On the biaxial strain in the (100) plane required for a given density of WO3 (P4/nmm)

At what biaxial strain in the (100) plane does the density of WO3 (P4/nmm) reach 7.02 g/cm³, to within 0.01 g/cm³? This question is addressed here by calculations with PBEsol in Quantum ESPRESSO 7.5. The set of settings at which calculations were possible is limited to -1.5, -1, -0.5 and 0 %.

A first run is made at 0 %, giving 6.90 g/cm³. Given that the present result is too low, and given that stretching a crystal usually lowers its density, the appropriate next setting is −0.5 %. It gives 6.94 g/cm³. On a linear estimate from the last two points, the target should be reached at roughly −1.50 %. At −1.5 %, the nearest setting available, the calculation gives 7.02 g/cm³. With 7.02 g/cm³ at −1.5 %, the target of 7.02 g/cm³ is reached within the tolerance after three runs in total.

All of the calculations mentioned in the preceding paragraphs are summarised below in chronological order.

```
strain (%)	density (g/cm³)
0	6.90
-0.5	6.94
-1.5	7.02
```